**Search over pressure for a target minimum direct gap in SiGeO4 (Cmmm)**

At what pressure does the minimum direct gap of SiGeO4 (Cmmm) come to 5.981 eV, within 0.020 eV? To answer this, we ran calculations with PBE0@PBE in GPAW 26.7.0 at a sequence of settings. The geometries entering these calculations come from an earlier relaxation with PBEsol. Only the settings 0, 1.5, 3 and 6 GPa were available for runs, and no values between them have been computed.

A first run at 0 GPa yielded 5.804 eV.

After the first run, made at an extreme of the range, came out too low, the direction of the search was fixed, and the following run at 1.5 GPa produced 5.887 eV.

Following a straight line through the previous two results, we expected to meet the target at about 3.2 GPa. The closest available setting, 3 GPa, gave 5.968 eV.

This lies within the tolerance, so the search ended here after three runs.